Among 9 crystals with the wurtzite structure, we search for one with a minimum direct gap of 1.528 eV, within 0.100 eV. Candidates are calculated one at a time with rVV10 in VASP.

For all candidates, the mean atomic mass is known beforehand:

```
candidate  mean atomic mass (u)
BP                        20.89
AlP                       28.98
ZnS                       48.72
GeSe                      75.80
SnO                       67.35
AlN                       20.49
BN                        12.41
GaP                       50.35
InP                       72.90
```

The choice is guided by earlier results for crystals with the wurtzite structure: where the mean atomic mass is higher, the minimum direct gap is mostly smaller.

1. The first candidate is GeSe, with a minimum direct gap of 1.352 eV.
2. This is too low, so a crystal with a lower mean atomic mass is next: InP, at 72.90 u. It gives 0.261 eV.
3. The rule of thumb fails for InP, whose result moved away from the target. So the mean atomic mass alone does not determine the outcome. The search continues. To raise the result, SnO is chosen for its lower mean atomic mass of 67.35 u. It gives 1.475 eV.

This crystal satisfies the target within tolerance and is the one sought.